Among 11 crystals with the Heusler structure, a crystal with a longitudinal speed of sound within 0.1 km/s of 4.4 km/s is sought. Each candidate is calculated in turn with SevenNet-0, using SevenNet.

The table below gives the known mean atomic mass of every candidate.

| candidate | mean atomic mass (u) |
|---|---|
| MgFeCo2 | 49.50 |
| InFeCo2 | 72.13 |
| LiSc2Co | 38.95 |
| Al2CoRh | 53.95 |
| FeCo2Pb | 95.23 |
| TaWMo2 | 139.17 |
| LiCo2Si | 38.22 |
| AlFeCo2 | 50.17 |
| TiCo2Sn | 71.11 |
| GaFeCo2 | 60.86 |
| TaNbW2 | 160.38 |

The choice is guided by earlier results for crystals with the Heusler structure, in which a higher mean atomic mass mostly coincides with a lower longitudinal speed of sound.

1. A first calculation for Al2CoRh gives 5.9 km/s.
2. This is too high, so a crystal with a higher mean atomic mass is next: TaWMo2, with a mean atomic mass of 139.17 u. It gives 4.7 km/s.
3. This lies above the target. With its higher mean atomic mass of 160.38 u, TaNbW2 is calculated next and gives 4.3 km/s.

This meets the target: TaNbW2, at 4.3 km/s.